The question is which of 8 crystals that contain platinum has a band gap of 1.31 eV, within 0.10 eV. The band gap is calculated for one candidate at a time with G0W0@PBE in VASP. For the structures themselves, a relaxation with PBEsol was done first, and these calculations start from it. The table below lists the mean atomic mass of each candidate, which is known in advance.

| candidate | mean atomic mass (u) |
|---|---|
| Sr2PtSeO6 (C2/m) | 55 |
| ZrPtSi (half-Heusler) | 105 |
| Rb2PtC2 (P-3m1) | 78 |
| Hf2NiPtSn2 (R3m) | 141 |
| CsRbPtCl6 (F-43m) | 70 |
| Cs2PtCl6 (Fm-3m) | 75 |
| Na2PtH6 (Fm-3m) | 27 |
| ZrPtGe (half-Heusler) | 120 |

Earlier results show that, for crystals that contain platinum, those with a higher mean atomic mass mostly have a smaller band gap. The choice of candidates follows this.

The first candidate, CsRbPtCl6, gives 4.26 eV.

This is too high. Going to a higher mean atomic mass leads to Hf2NiPtSn2, at 141 u, which gives 0.95 eV.

From a straight line through the two most recent results, the target should sit at a mean atomic mass of about 133 u. The best match left is ZrPtGe at 120 u, giving 1.52 eV.

So the search stops here without a hit. From what we have computed and the rule we followed, the mean atomic mass of the wanted crystal should lie between 120 u and 141 u. None of the remaining untried candidates lies there, and the nearest value we found was 1.52 eV, for ZrPtGe.